To find the thickness of a film with (110) faces at which the band gap of CsRbPtCl6 (F-43m) comes to 1.91 eV (within 0.01 eV), I did a series of PBE calculations with VASP. Keep in mind that the calculations can only be done at 3.7, 7.4, 11 and 14.7 Å.

I started at 14.7 Å, which gave 1.89 eV.

After the first result came back too low at an end of the range, the search could only go one way. 11 Å was next in line and returned 1.91 eV.

With 1.91 eV at 11 Å, the target of 1.91 eV is reached, in two runs altogether.